Among 16 crystals of three elements, we searched for one with a longitudinal speed of sound of 7.2 km/s to within 0.1 km/s. Each candidate was calculated in turn with SevenNet-0 as implemented in SevenNet 0.13.0.

For each candidate, the mean nearest-neighbour distance has been calculated previously. The values are collected below.

<table>
<tr><th>candidate</th><th>mean nearest-neighbour distance (Å)</th></tr>
<tr><td>NaMgPt4 (P-6)</td><td>2.81</td></tr>
<tr><td>HfGeO4 (C2/m)</td><td>1.85</td></tr>
<tr><td>GeSnO4 (Cmmm)</td><td>1.95</td></tr>
<tr><td>Al4As3P (Cm)</td><td>2.43</td></tr>
<tr><td>HfMoN2 (Pmm2)</td><td>2.21</td></tr>
<tr><td>CoNiRu (Cm)</td><td>2.49</td></tr>
<tr><td>Na3AuO (Pm-3m)</td><td>2.51</td></tr>
<tr><td>Hf5NbN6 (C2/m)</td><td>2.23</td></tr>
<tr><td>Gd3ZnC (Pm-3m)</td><td>2.67</td></tr>
<tr><td>HfZnO3 (R-3)</td><td>2.05</td></tr>
<tr><td>Zn2SeS (R-3m)</td><td>2.61</td></tr>
<tr><td>SnSiO4 (P-3m1)</td><td>1.74</td></tr>
<tr><td>Sc2In4O9 (Cm)</td><td>2.15</td></tr>
<tr><td>Sr2CaO3 (P-3m1)</td><td>2.53</td></tr>
<tr><td>VNiSi (half-Heusler)</td><td>2.37</td></tr>
<tr><td>ZrHf3N4 (Pm-3m)</td><td>2.28</td></tr>
</table>

Among crystals of three elements, a larger mean nearest-neighbour distance mostly goes with a lower longitudinal speed of sound, according to earlier results. We use this to guide the search. For the first candidate, CoNiRu, the longitudinal speed of sound came out as 5.5 km/s. The last result fell short of the target. We therefore moved to a smaller mean nearest-neighbour distance and calculated HfZnO3 (2.05 Å), obtaining 4.9 km/s. For HfZnO3, the result went in the wrong direction. The mean nearest-neighbour distance alone therefore does not settle the outcome. Since the value was below the target, we chose a crystal with a smaller mean nearest-neighbour distance. The choice was SnSiO4, at 1.74 Å, which gave 7.2 km/s. The search ended with SnSiO4, which gave 7.2 km/s and met the target of 7.2 km/s.